Here the question is at what biaxial strain in the (110) plane the strain normal to the plane of TiSiC2 (P-4m2) comes to 1.3 % within 0.3 %, and it is answered by PBEsol calculations run in VASP. Runs are restricted to -2, -1, +1 and +2 %.

At +1 %, the initial value is -1.4 %. It is known that a crystal that is stretched in a plane usually gets thinner across it. With the current value too low, -2 % is chosen next and yields 2.7 %.

From a straight line through the two most recent results, the target should be met at roughly -1.0 %. At -1 %, the nearest available setting, the result is 1.4 %. The result meets the target of 1.3 % within the tolerance, which ends the search.